**Targeting a specified volume per atom in EuGa2Se2S2 (Pm) through control of biaxial strain in the (001) plane**

The question addressed is which biaxial strain in the (001) plane brings the volume per atom of EuGa2Se2S2 (Pm) to 25.805 Å³, within 0.090 Å³. Answers are obtained from PBE calculations carried out in VASP. Calculations are available only at the following settings: -1.5, 0, +1.5 and +3 %.

The first run, at 0 %, gives 25.278 Å³. So far the value is too low. It is known that stretching a crystal usually gives it more volume. The search therefore moves to +3 %, and the result is 26.451 Å³. The last two results, joined by a straight line, point to about +1.3 %. Calculation at the nearest available setting, +1.5 %, returns 25.858 Å³. This is within the tolerance around the target, and no further runs are needed. The search required three runs in total.